Reaching a set mean nearest-neighbour distance in BN (P6_3/mmc) by adjusting the share of N replaced by P

Which share of N replaced by P brings the mean nearest-neighbour distance of BN (P6_3/mmc) to 1.7214 Å, give or take 0.0200 Å? The answer comes from GFN1-xTB calculations in tblite. At present, the runs are limited to 0, 33.3, 66.7, 83.3 and 100 %.

The first run, at 33.3 %, gives 1.5371 Å.

At this point the value is too low. To find out which way to go, a run at 83.3 % is added, and it gives 1.7336 Å.

This is within the tolerance, so the search ends here.

For exactly 1.7214 Å, interpolation between the runs gives a setting of about 80.2 %.